Among 10 films with (111) faces that contain cobalt, we look for a density of states near the Fermi level of 1.23 states/eV per atom, within 0.02 states/eV per atom. One candidate at a time, PBEsol calculations in the unnamed plane-wave code give the density of states near the Fermi level.

We start from the mean nearest-neighbour distance of each candidate, which earlier calculations provide. These values appear in the table below.

```json
[
  {"candidate": "CoNi6Cu(111)", "crystal structure": "–", "film": "8 Å, Co at the surface", "mean nearest-neighbour distance (Å)": 2.4132},
  {"candidate": "Co(111)", "crystal structure": "Fd-3m", "film": "5.6 Å", "mean nearest-neighbour distance (Å)": 2.3195},
  {"candidate": "TiCo3(111)", "crystal structure": "Cu3Au type", "film": "4.1 Å", "mean nearest-neighbour distance (Å)": 2.3979},
  {"candidate": "Ti2Co3Pt15(111)", "crystal structure": "–", "film": "11 Å, Ti at the surface", "mean nearest-neighbour distance (Å)": 2.6812},
  {"candidate": "Fe2Co3Ni3(111)", "crystal structure": "–", "film": "8 Å, Co at the surface", "mean nearest-neighbour distance (Å)": 2.4186},
  {"candidate": "Ti2Co3Pt3(111)", "crystal structure": "–", "film": "8 Å, Pt at the surface", "mean nearest-neighbour distance (Å)": 2.4634},
  {"candidate": "Fe2Co3Pt15(111)", "crystal structure": "–", "film": "11 Å, Fe at the surface", "mean nearest-neighbour distance (Å)": 2.6713},
  {"candidate": "Zn2Co3Pt15(111)", "crystal structure": "–", "film": "11 Å, Zn at the surface", "mean nearest-neighbour distance (Å)": 2.6711},
  {"candidate": "CoSi2(111)", "crystal structure": "fluorite", "film": "12.3 Å", "mean nearest-neighbour distance (Å)": 2.2810},
  {"candidate": "Ti2Co3Rh3(111)", "crystal structure": "–", "film": "8 Å, Rh at the surface", "mean nearest-neighbour distance (Å)": 2.4763}
]
```

The choice of candidates follows earlier results for films with (111) faces that contain cobalt, in which those with a larger mean nearest-neighbour distance mostly show a higher density of states near the Fermi level. First comes Ti2Co3Pt15(111), with a result of 1.44 states/eV per atom. Too high, so we pick Ti2Co3Rh3(111), with a smaller mean nearest-neighbour distance of 2.4763 Å, and get 1.22 states/eV per atom. This crystal matches the target of 1.23 states/eV per atom, and the search ends.